At which shear strain between [001] and [110] does the band gap of YScN2 (P4/mmm) reach 0.36 eV, within 0.01 eV? Calculations with r2SCAN in Quantum ESPRESSO 7.5 are used to answer this. The structures used here are those obtained from a preceding relaxation with PBE. Calculations are available at 0, +1.8, +3.6 and +5.4 % and at no other settings.

A first calculation is made at 0 % and returns 0.45 eV.

Too high a value from the first run, made at the end of the available range, leaves only one direction open. The next run therefore uses +3.6 % and gives 0.36 eV.

The target of 0.36 eV is thereby met within the tolerance, after two runs in all.